**The biaxial strain in the (001) plane needed for a target volume per atom in GeSn2C (P-4m2)**

We want the biaxial strain in the (001) plane at which GeSn2C (P-4m2) has a volume per atom of 21.182 Å³, to within 0.040 Å³. To find it we run PBEsol in Quantum ESPRESSO 7.5 at several settings. The setup allows runs at -2, -1, 0, +1 and +2 % and at nothing in between.

The first run, at 0 %, gives 21.614 Å³. The current result is too high. It helps to recall that stretching a crystal usually gives it more volume. Following that, we moved to -1 %, with a result of 21.391 Å³. A linear estimate from the last two runs points to about -1.9 %. We run at the closest available setting, -2 %, and get 21.156 Å³. That is close enough to 21.182 Å³ to count, so the search ends after three runs.